Finding the share of B replaced by Al that gives BN (single layer) the wanted mean nearest-neighbour distance

Using VASP 6.6.1 with rSCAN, we search for the share of B replaced by Al at which the mean nearest-neighbour distance of BN (single layer) comes to 1.451 Å within 0.020 Å. We can run calculations at 0, 25, 50, 75 and 100 %, and at no other settings.

Our first run is at 75 % and gives 1.614 Å. The result lies above the target. To learn which way to go, we add a run at 50 %, which gives 1.529 Å. From a linear estimate based on the last two runs, the target lies at about 27 %. Running at 25 %, the nearest available setting, yields 1.492 Å. That moved toward the target without reaching it, so the next run goes further, to 0 %, and gives 1.442 Å. This meets the tolerance, and the search ends here, having taken four runs in total. If we interpolate between the runs, the point where the result equals 1.451 Å lies near 4.5 %.